Which of 11 crystals of space group P3m1 has an elastic constant C33 of 92 GPa, within 9 GPa? I calculated the elastic constant C33 with SevenNet-0 in SevenNet, one candidate at a time. Earlier calculations give the volume per atom of all candidates, as listed below.

| candidate | volume per atom (Å³) |
|---|---|
| FeCoNi | 10.6 |
| CoPtAsI | 19.6 |
| NbMo2CN2 | 10.7 |
| TiNbWN3 | 10.4 |
| ScAl2GaN4 | 11.8 |
| Zn5HgO6 | 13.2 |
| ZrTiMoN3 | 10.6 |
| Zr3Ni2RuSi3 | 17.4 |
| MgZnCu2O4 | 12.0 |
| LaScO3 | 14.3 |
| Al4Ni5Cu3 | 11.9 |

I relied on a trend seen in earlier results for crystals of space group P3m1: where the volume per atom is larger, the elastic constant C33 mostly falls.

I started with TiNbWN3, which gives 358 GPa. Too high, so I looked for a larger volume per atom and took LaScO3 (14.3 Å³). The result is 96 GPa. This crystal meets the target of 92 GPa, and I ended the search here.